Looking for an elastic constant C33 of 238.32 GPa within 8.00 GPa among 11 crystals of three elements, calculating one candidate at a time with r2SCAN in the unnamed plane-wave code. The table below gives the volume per atom of each candidate, taken from earlier calculations.

| candidate | volume per atom (Å³) |
|---|---|
| Ga2AsP (P-4m2) | 21.46 |
| NiAgRu2 (P4/mmm) | 13.65 |
| LiNbO3 (R3c) | 10.58 |
| Al3CuAg (P3m1) | 16.07 |
| Cu2AgIr (P4/mmm) | 13.48 |
| GaBP2 (P-4m2) | 15.66 |
| BaHgO2 (R-3m) | 23.83 |
| MgHfO3 (P4/mbm) | 12.23 |
| ScSbO4 (I-4) | 26.62 |
| Sn4Te3S5 (R3m) | 27.86 |
| NbPO5 (P4/nmm) | 12.14 |

Earlier results for crystals of three elements show that those with a larger volume per atom mostly have a lower elastic constant C33, which helps pick the next candidate.

Ga2AsP goes first and gives 129.01 GPa. That falls short. Trying a smaller volume per atom with Al3CuAg (16.07 Å³) gives 204.17 GPa. From a straight line through the last two results, we'd want a volume per atom near 13.62 Å³. NiAgRu2 comes nearest (13.65 Å³) and gives 273.25 GPa. Linear estimate: a volume per atom of about 14.87 Å³. The nearest remaining candidate is GaBP2 at 15.66 Å³, which gives 238.46 GPa. That settles it: this is the crystal we were looking for.